Finding the strain along [010] under uniaxial stress at which ZrSi2O6 (C222) reaches a chosen volume per atom

For ZrSi2O6 (C222), the question is what strain along [010] under uniaxial stress gives a volume per atom of 17.66 Å³, within 0.01 Å³. Runs at different settings were calculated in LAMMPS with rigid-ion Morse. Calculations can only be carried out at the following settings: -3, -2, -1 and 0 %.

A first run is made at 0 %, and it gives 17.74 Å³. At this stage the value is too high. Since stretching a crystal usually gives it more volume, the search moved to -1 %, and the calculation there gave 17.70 Å³. Drawing a straight line through the last two results puts the target at about -2.0 %. The closest available setting is -2 %, and there the value is 17.66 Å³. Since this lies within the tolerance, no further runs are needed.